We looked for an electronic permittivity of 6.1, within 0.1, among 9 crystals that contain oxygen. One candidate at a time was calculated with PBE in the unnamed code.

Earlier calculations provide the band gap for every candidate. These values are given in the following table.

```
candidate	structure	band gap (eV)
CaSO4	F-43m	4.97
KSrCO3F	P-6m2	4.10
ZrSiO4	F-43m	4.89
Na2O	antifluorite	1.89
Ba3Nb2ZnO9	P-3m1	2.92
YAlO3	Pnma	5.65
BaTiO3	R3m	2.63
KTaO3	cubic perovskite	2.16
GaAgO2	P6_3/mmc	0.59
```

Among crystals that contain oxygen, a larger band gap mostly goes with a lower electronic permittivity, according to earlier results. We use this to guide the search.

We started with KTaO3, which gave 5.4. Since the value was below the target, we chose a crystal with a smaller band gap. The choice was Na2O, at 1.89 eV, which gave 3.2. The value for Na2O moved away from the target, which the rule of thumb did not predict. Other factors besides the band gap are involved. With the result below the target, we turned to GaAgO2, whose band gap of 0.59 eV is smaller. It yielded 6.2. It is therefore the crystal that was looked for. The search required three runs.